The aim is to find which of 16 crystals that contain tantalum has a formation energy of -1.217 eV/atom, within 0.100 eV/atom. The formation energy is calculated for one candidate at a time with LDA in VASP 6.6.1.

For each candidate, the volume per atom was already available from earlier calculations:

```json
[
  {"candidate": "Sr2TaSnO6 (P4/mmm)", "volume per atom (Å³)": 13.25},
  {"candidate": "HfTaC2 (P-3m1)", "volume per atom (Å³)": 12.00},
  {"candidate": "Ta2VMoSi8 (P4/mmm)", "volume per atom (Å³)": 13.51},
  {"candidate": "TaN (P-62m)", "volume per atom (Å³)": 11.08},
  {"candidate": "TaNO (P2_1/c)", "volume per atom (Å³)": 10.43},
  {"candidate": "NaTaSeS (P-6m2)", "volume per atom (Å³)": 18.07},
  {"candidate": "Ca2ScTaO6 (P4/mmm)", "volume per atom (Å³)": 12.50},
  {"candidate": "TaW2Mo2 (I4/mmm)", "volume per atom (Å³)": 15.64},
  {"candidate": "Ta3NbW4 (Pmmm)", "volume per atom (Å³)": 16.25},
  {"candidate": "TaSN (P2_1/c)", "volume per atom (Å³)": 13.07},
  {"candidate": "TaNbW2S8 (Cmmm)", "volume per atom (Å³)": 18.73},
  {"candidate": "Hf2Ta3 (C2/m)", "volume per atom (Å³)": 18.55},
  {"candidate": "BaTaO3 (cubic perovskite)", "volume per atom (Å³)": 13.25},
  {"candidate": "TaAl6W (P4/mmm)", "volume per atom (Å³)": 14.96},
  {"candidate": "ScTaSi2O8 (I-4m2)", "volume per atom (Å³)": 10.17},
  {"candidate": "TiTaCrC (P-3m1)", "volume per atom (Å³)": 12.42}
]
```

The choice was guided by earlier results for crystals that contain tantalum, among which those with a larger volume per atom mostly also have a higher formation energy.

1. The first calculation, for TaAl6W, gives -0.233 eV/atom.
2. The value lies above the target. The next candidate, TaSN, has a smaller volume per atom of 13.07 Å³ and gives -1.171 eV/atom.

This crystal is therefore the one the search was looking for.